To find out at which biaxial strain in the (001) plane the mean nearest-neighbour distance of Fe6NiPd (P4/mmm) equals 2.5177 Å to within 0.0020 Å, a series of PET-OMat-S calculations was run in UPET 0.3.1. Only the settings -4.5, -3, -1.5 and 0 % were available for the runs.

Starting at 0 %, the calculation returns 2.5064 Å. A value below the target was obtained in the first run, which used a setting at one end of the range. The search is therefore continued on the one remaining side, with −1.5 %. The result is 2.5112 Å. From a linear estimate based on the last two runs, the target should be reached at about −3.5 %. Running at the nearest available setting, −3 %, gives 2.5224 Å. Neither −3 % nor −1.5 % meets the tolerance, although the target of 2.5177 Å lies between their results and the two settings are neighbours. The closest result is 2.5224 Å, from −3 %. Drawing a straight line between both results gives about −2.4 % for the target.